# Finding the share of Zr replaced by Ti that gives ZrO2 (P4_2/nmc) the wanted band gap

We want to find the share of Zr replaced by Ti at which ZrO2 (P4_2/nmc) has a band gap of 5.641 eV, give or take 0.040 eV. To find it, we run GLLB-SC in GPAW 26.7.0. Just so it's clear, the relaxation of the structures was done earlier, with PBEsol. We can only run the calculation at a fixed set of settings, namely 0, 25, 50, 75 and 100 %.

We start at 100 % and get 4.520 eV.

So the opening run was at the edge of the range, and it gave too low a value. There is no room to go further out, which means every remaining candidate is on one side. We take 50 % next and get 5.559 eV.

We moved in the right direction but fell short, so the next run is further on, at 25 %, giving 5.753 eV.

The search stops with no setting found. The two neighbours 25 % and 50 % bracket the target, 5.641 eV, but both results are outside the tolerance. We report 50 % as the closest, at 5.559 eV, and note that a straight line between the two results reaches the target at about 39 %.